The pressure is sought at which the mean nearest-neighbour distance of RbPbI2Br (Pmmm) reaches 3.1847 Å, within 0.0100 Å. This is answered by calculations with PBE+D3(BJ) in SIESTA. The runs are limited to 0, 2, 4 and 8 GPa.

The starting point is 0 GPa. There, 3.2519 Å is found.

The present value is too high. The side to search is set by a known relation: pressure usually brings the atoms closer together. Accordingly 2 GPa is used. It yields 3.1800 Å.

The result is close enough to 3.1847 Å, and the search is complete.

For exactly 3.1847 Å, about 1.87 GPa would be needed. This is found by interpolation between the runs.